## Tuning the mean nearest-neighbour distance of MnCoNiPt (Pmmm) by biaxial strain in the (100) plane

At which biaxial strain in the (100) plane does MnCoNiPt (Pmmm) have a mean nearest-neighbour distance of 2.5405 Å, to within 0.0010 Å? We address this with PBEsol calculations in GPAW 26.7.0. Only the settings -2.25, -1.5, -0.75 and 0 % were available for the runs.

We begin at 0 %. The result is 2.5465 Å. The result so far is too high. It is known that stretching a crystal usually moves its atoms apart. The next run therefore uses −0.75 %. It gives 2.5464 Å. The target has not yet been reached in this direction. We go on to −1.5 %. The result is 2.5408 Å. The target is reached at −1.5 %, with 2.5408 Å. In total, three runs were made.